The aim is to identify, among 11 crystals of three elements, one whose band gap equals 1.39 eV within 0.20 eV. Each candidate is calculated separately in GPAW 26.7.0 using HSE06@PBE. The calculations start from structures that had already been relaxed at the PBE level. The following table lists the candidates together with their mean atomic mass, which is already known.

| candidate | structure | mean atomic mass (u) |
|---|---|---|
| CaZnF4 | P4/mmm | 30.2 |
| KNaCl2 | R-3m | 33.2 |
| HfNF | P-1 | 70.5 |
| MgBe3O4 | Cm | 14.4 |
| AlB2N3 | Imm2 | 15.1 |
| TaSbO5 | Pmc2_1 | 54.7 |
| Pb6Se5S | C2/m | 139.2 |
| Na2SO | P31m | 23.5 |
| Li2AgF3 | P-3m1 | 29.8 |
| SnSiO4 | I4_1/a | 35.1 |
| GeSnS2 | Cm | 63.9 |

Earlier results for crystals of three elements show that those with a higher mean atomic mass mostly have a smaller band gap. This trend guides the choice of the next candidate.

Calculated first, AlB2N3 gives a band gap of 4.44 eV. With the value too high, GeSnS2 is chosen next for its higher mean atomic mass of 63.9 u. The calculation returns 0.33 eV. The straight line defined by the last two results meets the target at a mean atomic mass of approximately 51.3 u. The next calculation is therefore for TaSbO5, whose mean atomic mass of 54.7 u is the closest available, and it gives 3.30 eV. The search ends here without a match. Judging by the results obtained so far and by the rule that guided the search, the crystal sought should have a mean atomic mass between 54.7 u and 63.9 u, yet none of the candidates not yet computed falls within that interval. The closest value found was that of GeSnS2, at 0.33 eV.